### Screening of crystals that contain nitrogen for a target longitudinal speed of sound

Among 16 crystals that contain nitrogen, a crystal with a longitudinal speed of sound of 6.367 km/s (tolerance 0.200 km/s) was sought. Each candidate was calculated in turn with PET-OMat-S in UPET 0.3.1. The table below gives the known mean atomic mass for every candidate.

```
candidate,structure,mean atomic mass (u)
SiCN2,Pmn2_1,17
Sc2Al2InN5,C2/c,33
La3InN,Pm-3m,109
TiTa2CrN4,P3m1,65
HfNbCrN3,P3m1,61
Ta2NbN3,Pmc2_1,83
VW2CN2,P3m1,76
TaNb3P3N,Pm,71
HfTa2N3,P-3m1,97
Hf2TaNb2CN4,Cm,79
InB3N4,P-43m,25
HfTa2CrN4,P3m1,81
HfMo2CN2,P3m1,68
Ti7C3N4,I4mm,31
Pt3N,P6_322,150
HfVN2,P-3m1,64
```

Among crystals that contain nitrogen, earlier data showed mean atomic mass and longitudinal speed of sound mostly moving in opposite directions: a higher mean atomic mass usually meant a lower longitudinal speed of sound. Candidates were picked accordingly.

HfMo2CN2 was calculated first. Its longitudinal speed of sound came out at 6.133 km/s. Since the value fell short of the target, HfVN2 was chosen for its lower mean atomic mass of 64 u. The result was 6.409 km/s. The requirement was met, and no further crystals were examined.